I look among 9 crystals of space group Amm2 for one with a density of 4.2 g/cm³, within 0.2 g/cm³. Each candidate is calculated separately with PBE in the unnamed plane-wave code. The following table gives the known mean atomic mass of every candidate.

```
candidate     mean atomic mass (u)
Mg3CdCu4O8                   35.47
Hg4Sn2TeSeS4                114.55
Rb3KHg2O4                    76.07
Fe4CoNi                      56.83
Fe2CoPd                      69.26
ZrMn2WO8                     42.74
VMoO5                        32.41
Fe2CoPt                      91.43
Fe2CoNi                      57.33
```

To pick candidates, I rely on what earlier results show for crystals of space group Amm2: those with a higher mean atomic mass mostly have a higher density. Starting with Rb3KHg2O4, I find 5.0 g/cm³. I need a lower value, so I go to a crystal with a lower mean atomic mass. For Fe2CoNi, with 57.33 u, I get 8.3 g/cm³. The result for Fe2CoNi moved away from the target, against the rule of thumb, so mean atomic mass is not all that counts. I continue the search. Since the value is too high, I move to VMoO5, whose mean atomic mass is lower at 32.41 u. The result is 4.3 g/cm³. So this crystal is the one I wanted, and I stop here.